Using PBE in Quantum ESPRESSO 7.5, we look for the biaxial strain in the (001) plane that brings the volume per atom of ZrNiSi2 (Pmn2_1) to 14.779 Å³, with a tolerance of 0.030 Å³. The available settings are limited to -1.6, -0.8, 0, +0.8 and +1.6 %.

We start at -0.8 % and get 14.348 Å³. Our current value is too low, and stretching a crystal usually gives it more volume. The search therefore moves to 0 %, which gives 14.477 Å³. A linear estimate from the last two runs points to about +1.87 %. The nearest setting we can use is +1.6 %, and it gives 14.762 Å³. The result is close enough to the target, so we are done after three runs.

To close this part, the table below shows each of the runs in turn, in the order they were made.

| strain (%) | volume per atom (Å³) |
|---|---|
| -0.8 | 14.348 |
| 0 | 14.477 |
| 1.6 | 14.762 |